The band gap of crystals that contain gallium: a targeted search

Which of 12 crystals that contain gallium has a band gap of 0.20 eV, within 0.05 eV? The candidates are calculated one by one with SCAN in VASP 6.6.1. The calculations were performed on structures relaxed beforehand with PBE. Prior to the search, the mean atomic mass of each candidate is known. These values are given below.

| candidate | structure | mean atomic mass (u) |
|---|---|---|
| GaIr2Sb | P-6m2 | 144 |
| GaCuO2 | P6_3/mmc | 41 |
| Sc3GaN4 | P6_3mc | 33 |
| GaSb3As4 | R3m | 92 |
| GaInSbN | R3m | 80 |
| GaTlBi2 | P3m1 | 173 |
| Y6ScGaN8 | C2/m | 48 |
| Ga3Ag3Sn2 | Pmm2 | 96 |
| AlGa2As2P | Imm2 | 58 |
| GaAlSb2 | R3m | 85 |
| MgAlGaO4 | R3m | 26 |
| AlGa2In3AsP5 | P1 | 62 |

Within crystals that contain gallium, earlier results show a smaller band gap mostly accompanying a higher mean atomic mass, which guides the selection.

1. The search begins with GaIr2Sb, which gives 0.00 eV.
2. As the value falls short of the target, the next candidate is chosen with a lower mean atomic mass. This is GaSb3As4 (92 u), which yields 0.22 eV.

This crystal is therefore the one sought, and the search ends.